**Which of the crystals of space group I4/m meets a formation energy target**

Target formation energy -2.505 eV/atom, tolerance 0.030 eV/atom, among 8 crystals of space group I4/m. Calculations one candidate at a time, SevenNet-0+D3(BJ) in SevenNet 0.13.0. Earlier calculations give the following volume per atom for the candidates.

| candidate | volume per atom (Å³) |
|---|---|
| Sr2TiPbO6 | 13.3 |
| Sr2HfSnO6 | 13.6 |
| Ba2NbBiO6 | 16.0 |
| Ba2AgSbO6 | 14.9 |
| Sr2HfTiO6 | 12.8 |
| Sr2NbBiO6 | 14.9 |
| Sr2ZrTiO6 | 13.0 |
| Sr2TiSnO6 | 12.7 |

Guide for the search: in crystals of space group I4/m, earlier results pair a larger volume per atom mostly with a higher formation energy.

1. Run 1: Sr2HfTiO6. Result -3.391 eV/atom.
2. Being below the target, this result points to a crystal with a larger volume per atom. Ba2AgSbO6, whose volume per atom is 14.9 Å³, gives -1.810 eV/atom.
3. Since the value is above the target, Sr2TiPbO6 follows, with its smaller volume per atom of 13.3 Å³. It gives -2.525 eV/atom.

This crystal is the one sought. Search complete.